Searching crystals of space group R-3c for a set formation energy

Of 10 crystals of space group R-3c, we looked for one with a formation energy of -1.1115 eV/atom to within 0.0900 eV/atom, calculating the formation energy with PBEsol in Quantum ESPRESSO for one candidate at a time.

Values of volume per atom for all candidates were already available from earlier calculations:

```
candidate	volume per atom (Å³)
ScBSe3	21.735
Cu2Br3	20.782
Al5Rh	14.930
Ca4PtO6	12.562
NaNO3	12.462
ScBO3	9.940
AlInO3	9.935
HgGeO3	10.746
Al5Ir	14.908
Al5Co	14.257
```

Among crystals of space group R-3c, earlier results had shown that the formation energy was mostly higher where the volume per atom was larger. We used this to pick candidates. The formation energy of Al5Ir, the first candidate, was -0.2566 eV/atom. The result was above the target, so HgGeO3 came next, at a smaller volume per atom of 10.746 Å³. It gave -1.0673 eV/atom. With this result the crystal was identified, and the search was complete.